Which of these 16 crystals of space group R-3m has a maximum zone-centre phonon frequency without LO shift of 319 cm⁻¹, to within 20 cm⁻¹? We find out by calculating candidates one after another with SevenNet-l3i5 in SevenNet. Here is the known mean atomic mass for every candidate.

| candidate | mean atomic mass (u) |
|---|---|
| KBiF4 | 54.0 |
| Ta2BP | 100.9 |
| Co3Ru4 | 83.0 |
| InCuSe2 | 84.1 |
| Nb2CO | 53.5 |
| Ta4CrC5 | 83.6 |
| Gd2PSe | 106.1 |
| LiScF4 | 21.3 |
| Zr2HfTi2N5 | 52.7 |
| Zr4NbN5 | 52.8 |
| Sb | 121.8 |
| Al2AsP | 40.0 |
| HfTi4N5 | 44.0 |
| Gd2SeS | 106.4 |
| AuHg2PtGe2 | 156.4 |
| NiW | 121.3 |

Earlier work on crystals of space group R-3m gives a useful rule of thumb: higher mean atomic mass, mostly lower maximum zone-centre phonon frequency without LO shift. That is what steers the next pick.

We start with Sb. Its maximum zone-centre phonon frequency without LO shift is 150 cm⁻¹.

We fell short, so the next pick has a lower mean atomic mass. That is InCuSe2, with 84.1 u, giving 150 cm⁻¹.

Too low. Next is Zr2HfTi2N5, whose mean atomic mass is lower at 52.7 u, and it gives 553 cm⁻¹.

A linear estimate from the last two points lands at about 70.9 u for mean atomic mass. The closest remaining candidate is Co3Ru4 (83.0 u), which gives 323 cm⁻¹.

This is the crystal we were looking for, so the search stops after four runs.